This section asks one question. What share of Cd replaced by Zn gives CdO (rock salt) a density of 7.508 g/cm³, within 0.060 g/cm³? Runs with PET-OMAD-S in UPET 0.3.1 settle it. Only the settings 0, 25, 50, 75 and 100 % are available for runs.

First, a run at 0 %. It gives 8.228 g/cm³. The search started from an extreme setting. That run gave a value that was too high. All remaining settings therefore lie on one side. The next choice was 50 %, which gave 7.548 g/cm³. This is close enough to the target of 7.508 g/cm³. The search stops here.